Candidate by candidate, PBEsol calculations in VASP 6.6.1 test 8 crystals of space group P-3m1 for a density within 0.300 g/cm³ of 8.986 g/cm³. We already know the mean atomic mass for all candidates. Here are the values.

```
candidate  mean atomic mass (u)
Ta4V6SiPb                105.39
Ru2SiGe                   75.71
V7WN8                     40.78
TiSi2O6                   22.23
Zr6C5N                    51.78
NiRu2                     86.94
ZrHfTiN3                  59.93
Ti2O3                     28.75
```

For crystals of space group P-3m1, earlier results link the two properties: where the mean atomic mass is higher, the density is mostly higher too. That pattern steers the search.

The first candidate is TiSi2O6, and its density comes out at 4.425 g/cm³. Too low. We turn to Ru2SiGe, whose mean atomic mass is higher at 75.71 u, and obtain 9.722 g/cm³. On a straight line, the target sits at a mean atomic mass around 68.28 u. We pick ZrHfTiN3, whose mean atomic mass of 59.93 u comes closest, and obtain 9.178 g/cm³. This is the crystal the search is after, found after three runs.